We want a band gap of 0.93 eV for MoTe2 (P6_3/mmc), within 0.02 eV. The setting to change is the number of layers. All runs are rev-vdW-DF2 calculations in Quantum ESPRESSO. We can only run the calculation at 1, 2, 3 and 4 layers. No other settings are available.

At 3 layers, the first run gives 0.80 eV. We are below the target. To find the direction, we also run at 1 layer. This gives 1.10 eV. Since the target falls between the results at 1 layer and 3 layers, we go to 2 layers. There we obtain 0.92 eV. The result lies within the tolerance of the target value. We stop.

The following table collects the runs described above. The first run made is at the top.

| layers | band gap (eV) |
|---|---|
| 3 | 0.80 |
| 1 | 1.10 |
| 2 | 0.92 |